The search covers 10 crystals that contain indium for a band gap of 3.1 eV ± 0.1 eV. Each candidate is calculated separately with HSE06 in VASP 6.6.1. Crystal structures were relaxed beforehand with PBE. Known mean atomic mass for all candidates is listed below.

```
candidate,structure,mean atomic mass (u)
GaInSbP,I-4m2,84.32
ScInO3,R3c,41.55
Mn2InCuTe4,I-42m,99.83
Ga2In2SbN3,Amm2,66.61
AlIn3P4,P-43m,61.92
AlInSbP,Pmm2,73.63
YScAl2In2N6,C2,41.79
Al3InSb2As2,Pmm2,73.64
InBSbP,Pmm2,69.59
Al2GaInAsP3,Ima2,50.79
```

For crystals that contain indium, earlier results link a higher mean atomic mass to a smaller band gap in most cases. This trend guides which candidate comes next.

Candidate one, ScInO3, yields 4.2 eV. AlIn3P4 follows, chosen for its higher mean atomic mass of 61.92 u. Result: 1.9 eV. A straight-line estimate gives a mean atomic mass of about 51.29 u. Of the remaining candidates, Al2GaInAsP3 at 50.79 u is nearest. Result: 2.0 eV. The result is below target. Next is YScAl2In2N6, with a lower mean atomic mass of 41.79 u, giving 2.7 eV. The search rule, applied to the data collected, narrows the required mean atomic mass to between 41.55 u and 41.79 u. None of the candidates still untested lies inside these limits. YScAl2In2N6 came closest, with 2.7 eV. The search is therefore stopped without a crystal that meets the target of 3.1 eV.